Which of 12 crystals that contain manganese has a volume per atom of 12.291 Å³, within 0.200 Å³? We calculate the volume per atom one candidate at a time with rSCAN in VASP. For each candidate, the mean atomic mass is known in advance:

| candidate | structure | mean atomic mass (u) |
|---|---|---|
| MnCo2Pb | Heusler | 95.00 |
| MnCo2Sn | Heusler | 72.88 |
| Mn3WO6 | R-3 | 44.46 |
| VMnAlCo | F-43m | 47.95 |
| MnCo2Sb | Heusler | 73.64 |
| MnPd2Sb | Heusler | 97.38 |
| MnInCo2 | Heusler | 71.91 |
| MnCdSe2 | R3m | 81.32 |
| MnNi2Sb | Heusler | 73.52 |
| MnNi | CsCl type | 56.82 |
| Mn3NiN | Pm-3m | 47.50 |
| TaMnAlCo | F-43m | 80.45 |

The choice is guided by earlier results for crystals that contain manganese, where a higher mean atomic mass mostly went along with a larger volume per atom.

For MnNi2Sb, the first crystal calculated, the volume per atom is 13.635 Å³.

That result is too high, so a crystal with a lower mean atomic mass comes next: MnInCo2, whose mean atomic mass is 71.91 u. It gives 13.443 Å³.

The last value is too high. A lower mean atomic mass points to MnNi, at 56.82 u, which gives 12.390 Å³.

The value is within the tolerance, so the search ends with this crystal after three runs.